A minimum direct gap of 0.52 eV, within 0.06 eV, is the target for a search among 13 crystals that contain arsenic. Each candidate is calculated in turn with PBEsol in Quantum ESPRESSO. Before these calculations, the structures were relaxed with LDA. Values of mean atomic mass, already known, are tabulated for the candidates below.

```
candidate,structure,mean atomic mass (u)
In3AsP2,I-4m2,80
Al3As2P,Imm2,44
Al2SbAs,R3m,63
GaBSbAs,R3m,69
In3AsP2,Imm2,80
FeAs2,Pnnm,69
Al3GaAsP3,R3m,40
Al3AsP2,I-4m2,36
Ga3AsP2,I-4m2,58
Al3AsP2,Imm2,36
Al2InAs3,I-4m2,66
Ga3As2P,Imm2,65
Ga3AsP2,Imm2,58
```

Among crystals that contain arsenic, a higher mean atomic mass has mostly gone with a smaller minimum direct gap in earlier results. The choice of candidate is guided by this.

The first candidate is Ga3AsP2 (Imm2), with a calculated minimum direct gap of 1.49 eV. With the result too high, In3AsP2 (I-4m2) is calculated next, as its mean atomic mass of 80 u is higher. The value obtained is 0.32 eV. As the last value lies below the target, FeAs2, with a lower mean atomic mass of 69 u, follows. It yields 0.49 eV. This is the crystal that was looked for. The search is concluded after three runs.